# Strain along [1-100] under uniaxial stress needed for a given uniaxial stress in Nb2MoN3 (P-6m2)

At what strain along [1-100] under uniaxial stress does the uniaxial stress of Nb2MoN3 (P-6m2) come to -16.045 GPa, within a tolerance of 2.000 GPa? Calculations with r2SCAN in VASP are used to find out. For this question the available runs cover -3, -1.5, +1.5 and +3 % only.

At +1.5 %, the starting point, the calculation yields 7.290 GPa.

The value so far is too high, and since more stretching needs more tensile stress, the next setting to try is -3 %, which gives -16.408 GPa. The result lies within the allowed deviation from the target, so the search ends after two runs.